# Matching a wanted surface energy within a set of films with (11-20) faces

Here we have 13 films with (11-20) faces. We want one whose surface energy is 1.602 J/m², give or take 0.050 J/m². The runs use r2SCAN in VASP 6.6.1, one candidate at a time. Earlier calculations give the mean nearest-neighbour distance of each candidate. The table below lists them.

| candidate | crystal structure | film | mean nearest-neighbour distance (Å) |
|---|---|---|---|
| Ge3Sn2C(11-20) | P3m1 | 3.9 Å | 2.226 |
| MgHg2S3(11-20) | P3m1 | 4.1 Å | 2.420 |
| Al3Ga2Sb4P(11-20) | R3m | 8.5 Å | 2.556 |
| InAlN2(11-20) | R3m | 6.6 Å | 1.897 |
| MgSnPbSe3(11-20) | P3m1 | 8.3 Å | 2.689 |
| CoPtO2(11-20) | R-3m | 8.4 Å | 1.908 |
| MgCdSeS(11-20) | P3m1 | 10.4 Å | 2.482 |
| NiSb(11-20) | NiAs type | 3.9 Å | 2.479 |
| LaCuO2(11-20) | R-3m | 5.7 Å | 1.921 |
| CdSiTeC(11-20) | R3m | 7.8 Å | 2.067 |
| MgHgSe2(11-20) | R3m | 4.3 Å | 2.526 |
| MnZnS2(11-20) | P3m1 | 5.8 Å | 2.305 |
| SbAs(11-20) | R3m | 10.1 Å | 2.616 |

Among films with (11-20) faces, a larger mean nearest-neighbour distance mostly goes with a lower surface energy. Earlier results show this. It guides our choice.

We begin with Ge3Sn2C(11-20) and obtain 0.641 J/m². The value is below the target. Next comes InAlN2(11-20), whose mean nearest-neighbour distance is smaller at 1.897 Å. The result is 1.604 J/m². This is the crystal we want. It took two runs to find it.